Calculations with r2SCAN+D4 in the unnamed code serve to locate the thickness of a film with (11-20) faces at which GaInBiAs (R3m) reaches an ionisation energy of 4.67 eV, within 0.01 eV. All calculations start from structures previously relaxed with r2SCAN. The available settings were limited to 6.6, 8.8, 11 and 13.2 Å.

The search begins at 8.8 Å, with a result of 4.63 eV. The result lies below the target. To find out which way to move, the next run is made at 13.2 Å, which gives 4.55 eV.

The last step went the wrong way, so the next run is at 6.6 Å, on the other side. It gives 4.67 eV. That run, at 6.6 Å, reaches 4.67 eV and so meets the target. In total, three runs were needed.